**Matching a target exciton binding energy in NiO2 (CdI2 type) by varying the strain along [0001] under uniaxial stress**

For NiO2 (CdI2 type), an exciton binding energy of 0.460 eV is wanted, within 0.008 eV. The strain along [0001] under uniaxial stress that gives it is found from HSE06+BSE calculations in VASP. For the structures, an earlier relaxation with HSE06+D3 was used. The runs are limited to -1.5, 0, +1.5 and +3 %.

The first run is made at 0 %. It gives 0.484 eV. This is too high. From one run, the direction is not known. So a second run is made at +1.5 %. It gives 0.536 eV. The last step went the wrong way. So the next run is made on the other side, at -1.5 %. It gives 0.446 eV. No setting meets the tolerance. The target of 0.460 eV lies between the results of -1.5 % and 0 %, which are neighbours among the available settings. Neither result is close enough. The nearest is obtained with -1.5 %, at 0.446 eV. A straight line between the two results reaches the target at about -0.9 %.